This memo sets out a search for the shear strain between [001] and [100] giving VO2 (P4_2/mnm) a mean nearest-neighbour distance of 1.905 Å within 0.001 Å, using r2SCAN calculations in VASP. For this study, calculations are possible at 0, +1.5, +3 and +4.5 % and at no other setting.

The first run, at 0 %, gives 1.914 Å. Because the first setting was at the edge of the range and its value was too high, the remaining settings all lie in one direction. +1.5 % follows and returns 1.907 Å. That was in the right direction but short of the target. Going further, to +3 %, gives 1.901 Å. No setting meets the tolerance. The target of 1.905 Å lies between the results for +1.5 % and +3 %, which are neighbouring settings, but neither is close enough. The nearer is +1.5 %, at 1.907 Å. A straight line between the two results reaches the target at about +2.0 %.